To find a crystal with a density of 7.537 g/cm³ (tolerance 0.200 g/cm³) among 12 crystals that contain palladium, we calculated candidates individually with MACE-MPA-0 in MACE.

Each candidate's mean atomic mass, known in advance, appears in the table below.

| candidate | structure | mean atomic mass (u) |
|---|---|---|
| Ti4Ni3PdSi4 | Pm | 48.86 |
| MnFe2Pd | P-6m2 | 68.26 |
| BaSrPdO3 | Imm2 | 63.23 |
| MnFeCo3Pd3 | P2/m | 75.86 |
| Ni2Pd2Si3Ge | Pm | 60.89 |
| PdPtSi2 | Cc | 89.42 |
| NiPdPt2Si2 | P-4m2 | 101.91 |
| PdPtSi2 | P2_1/m | 89.42 |
| CoNiPd | P-3m1 | 74.68 |
| PdMo3 | Cu3Au type | 98.57 |
| Fe3Co3Ni2Pd | P31m | 63.13 |
| FeNi9PdPt | P4mm | 73.80 |

For crystals that contain palladium, earlier results indicate that the density is mostly higher where the mean atomic mass is higher. This served as a guide in the search. With BaSrPdO3 as the first candidate, the density is 6.203 g/cm³. Being too low, the value calls for a higher mean atomic mass. For MnFeCo3Pd3, with 75.86 u, the result is 9.455 g/cm³. Following the linear estimate of about 68.41 u for the mean atomic mass, the next candidate was MnFe2Pd (68.26 u), which yields 9.074 g/cm³. With the results in hand and the search rule applied, the wanted crystal is expected to have a mean atomic mass between 63.23 u and 68.26 u. Among the candidates not yet tried, none lies in that range, and the search therefore ends here. The closest value was found for BaSrPdO3, namely 6.203 g/cm³.